The target is an ionisation energy of 4.8 eV, with a tolerance of 0.1 eV. We compute candidates from 10 films with (010) faces one after the other, using MS2 in VASP 6.6.1. We first relax all structures with r2SCAN and then run the calculations on them.

Before the search starts, we list the band gap of each candidate from earlier calculations.

```
candidate,crystal structure,film,band gap (eV)
Al4Sb2AsP(010),Cm,10.4 Å,0.783
Al4AsP3(010),Cm,9.8 Å,1.333
SiGeO4(010),Cmmm,12.3 Å,2.800
Ca2PbO4(010),Pbam,14.6 Å,1.760
Zn2SnO4(010),Pbam,14.6 Å,1.545
ZnWO4(010),P2/c,11.4 Å,3.121
GeSnSb2Te5(010),Cm,12.4 Å,0.573
NaMoO3F(010),P2_1/m,7.4 Å,3.412
TaVO5(010),P2_1/m,9.3 Å,1.385
NaNO2(010),Imm2,8.1 Å,2.263
```

Earlier results for films with (010) faces show that those with a larger band gap mostly have a higher ionisation energy. This guides the choice of the next candidate. For Al4AsP3(010), the first candidate, we obtain an ionisation energy of 5.9 eV. This is too high, so we take a crystal with a smaller band gap next: GeSnSb2Te5(010), whose band gap is 0.573 eV. It gives 4.6 eV. A straight line through the two latest results points to a band gap near 0.690 eV. Of the candidates left, Al4Sb2AsP(010) (0.783 eV) fits best. It gives 5.2 eV. We end the search after three runs with no crystal found. Applied to the values obtained, the rule that guides the search requires a band gap between 0.573 eV and 0.783 eV. All untried candidates lie outside this window. The closest value is GeSnSb2Te5(010)'s, 4.6 eV.